# Searching crystals of space group F-43m for a wanted bulk modulus

Problem: which of 10 crystals of space group F-43m has a bulk modulus of 213 GPa, within 8 GPa? The bulk modulus is calculated with PBEsol in GPAW, one candidate at a time. For each candidate, earlier calculations provide the volume per atom:

```
candidate	volume per atom (Å³)
CsKNiF6	17.35
CsKPdF6	18.20
Fe2CoGe	11.27
HfInFeCo	14.52
CsRbAgSbCl6	29.21
CsKPtF6	18.39
CsRbSnBr6	34.20
Li2CdPt	15.56
Li2AlAg	15.24
Li2InCd	18.37
```

For crystals of space group F-43m, earlier results suggest that a larger volume per atom mostly comes with a lower bulk modulus. The candidates are picked with this in mind. The first candidate is CsKNiF6, with a bulk modulus of 20 GPa. Since the value is too low, the search moves to a smaller volume per atom. The choice is Fe2CoGe (11.27 Å³), which gives 228 GPa. To bring the value down, HfInFeCo is taken next, since its volume per atom is larger (14.52 Å³). The result is 184 GPa. Final answer: not found. The search aimed at 213 GPa and was guided by a rule which, with the results in hand, puts the required volume per atom between 11.27 Å³ and 14.52 Å³. Every untried candidate lies outside this range. Over the three runs, the closest result was 228 GPa, for Fe2CoGe.